Tuning the mean nearest-neighbour distance of MoN (P6_3mc) by strain along [0001] under uniaxial stress

My aim in this section is to find the strain along [0001] under uniaxial stress at which MoN (P6_3mc) attains a mean nearest-neighbour distance of 2.135 Å, to within 0.001 Å. The calculations were done with r2SCAN+D3(BJ)-ATM, using the unnamed plane-wave code. The available data are limited to the settings -3, -2, -1 and 0 %.

I started the search at 0 %, where the value comes out as 2.139 Å. The search has so far produced a value that is too high. As stretching a crystal usually moves its atoms apart, the setting to try next is -2 %. Its result is 2.130 Å.

The straight line through the previous two results meets the target near -0.9 %. I chose -1 % as the closest setting and obtained 2.135 Å. The result falls within the tolerance, and three runs were enough to reach it.

The following table gathers the runs described above in the order in which they were made.

```
strain (%)  mean nearest-neighbour distance (Å)
0                                         2.139
-2                                        2.130
-1                                        2.135
```